Which biaxial strain in the (10-10) plane gives Al2CuAg (P-6m2) a density of 5.991 g/cm³, within 0.004 g/cm³? Runs with SevenNet-0 in SevenNet 0.13.0 settle it. Only 0, +1, +2 and +3 % are available as settings for the runs.

At 0 %, the first result is 6.015 g/cm³. The value so far is too high. Since stretching a crystal usually lowers its density, the next setting is +1 %, which gives 5.989 g/cm³. That meets the target 5.991 g/cm³ within the tolerance. Search complete after two runs.